# Finding the pressure that gives a target density for AlGaAsP (Pmm2)

The aim is the pressure at which AlGaAsP (Pmm2) has a density of 3.92 g/cm³ (tolerance 0.01 g/cm³). Runs were done with PET-OMat-S+D3(BJ) in UPET 0.3.1. The setting can only take the values 0, 1.5, 3 and 4.5 GPa.

I began at 4.5 GPa and got 4.13 g/cm³. The last value is too high, and pressure raises the density. The next setting is therefore 1.5 GPa, with a result of 3.99 g/cm³. Fitting a line through the last two results puts the target near 0.0 GPa. I ran the nearest setting, 0 GPa: 3.92 g/cm³. That is close enough to 3.92 g/cm³ to be within the tolerance, so no further runs are needed.

Each run mentioned above is listed below, in the order it was performed.

```
pressure (GPa)  density (g/cm³)
4.5                        4.13
1.5                        3.99
0                          3.92
```